The aim is to find which of 13 films that contain germanium has an ionisation energy of 4.90 eV to within 0.10 eV. Candidates are taken one at a time and calculated with PBEsol in VASP.

From earlier calculations, the band gap of each candidate is already known. The values are listed below.

```
candidate,crystal structure,film,band gap (eV)
GeSe2(110),I-42d,14.3 Å,1.4
Ge2SnSe3(010),Cm,4.0 Å,1.0
MgGeO2(001),Pnma,10.1 Å,1.8
ZnGeN2(010),Pna2_1,16.0 Å,1.7
GeSnO4(100),I-4m2,3.9 Å,2.3
SiGe2Sn(10-10),P6_3mc,"10.7 Å, H-capped",0.4
CaGeN2(110),I-42d,3.8 Å,1.6
GeSnS2(010),Cm,7.8 Å,0.8
Si2GeN4(010),P2_1/m,4.5 Å,0.7
GeTe2O6(010),P2_1/c,13.7 Å,2.5
SiGe4Sn(11-20),P3m1,"6.1 Å, H-capped",1.2
Mg2Ge(111),–,"11 Å, Mg at the surface",0.5
ZnGeO3(11-20),R-3,7.5 Å,2.0
```

Earlier results for films that contain germanium show that those with a larger band gap mostly also have a higher ionisation energy. We used this to guide the choice of candidates.

The first candidate is ZnGeN2(010), and its ionisation energy comes out as 6.04 eV. The result is above the target. We therefore pick Ge2SnSe3(010), whose band gap is smaller at 1.0 eV, and obtain 4.91 eV. That matches the target of 4.90 eV, and the search stops after two runs.